This search asks which of 11 crystals that contain rhodium has a mean nearest-neighbour distance of 2.53 Å, within 0.01 Å. We calculate the mean nearest-neighbour distance with SevenNet-0 in SevenNet, one candidate at a time. The following table gives the known mean atomic mass for all candidates.

| candidate | structure | mean atomic mass (u) |
|---|---|---|
| VRh3 | Cu3Au type | 89.9 |
| Rh3W | P6_3/mmc | 123.1 |
| TaRhRu2 | P4/mmm | 121.5 |
| AgRh2Ru | P3m1 | 103.7 |
| CoRh | WC type | 80.9 |
| LiLuRhSb | F-43m | 101.6 |
| Al9Rh2 | P2_1/c | 40.8 |
| TiNbAl5Cu2Rh5 | P4mm | 65.5 |
| Al2RhRu | P4/mmm | 64.5 |
| MgRh | CsCl type | 63.6 |
| RhRu | P3m1 | 102.0 |

In earlier results, crystals that contain rhodium whose mean atomic mass is higher mostly show a mean nearest-neighbour distance that is larger. The choice of candidates relies on this.

The first candidate is Rh3W, with a mean nearest-neighbour distance of 2.71 Å.

To bring the value down, the next candidate is TiNbAl5Cu2Rh5, with a lower mean atomic mass of 65.5 u. It gives 2.59 Å.

Too high, so we choose Al9Rh2, whose mean atomic mass is lower at 40.8 u. Its result is 2.53 Å.

This is the crystal the search looks for, so the search stops.